Choosing the pressure that gives NaCl (rock salt) a target maximum zone-centre phonon frequency without LO shift

The pressure is varied until the maximum zone-centre phonon frequency without LO shift of NaCl (rock salt) lies within 4.00 cm⁻¹ of 227.44 cm⁻¹. The maximum zone-centre phonon frequency without LO shift is obtained with PET-OMAD-S in UPET. Only the settings 0, 2, 4 and 6 GPa are available for calculation.

The search starts at 4 GPa, which gives 218.53 cm⁻¹. Too low a value results. A second run at 2 GPa is made to find the direction and gives 194.87 cm⁻¹. The last step was in the wrong direction. Going the other way, the run at 6 GPa gives 238.45 cm⁻¹. The results for 4 GPa and 6 GPa lie on either side of the target of 227.44 cm⁻¹. These two settings are neighbours in the available set. Both results miss the tolerance. The nearer one belongs to 4 GPa and equals 218.53 cm⁻¹. The target would be reached at about 4.9 GPa on a straight line between them.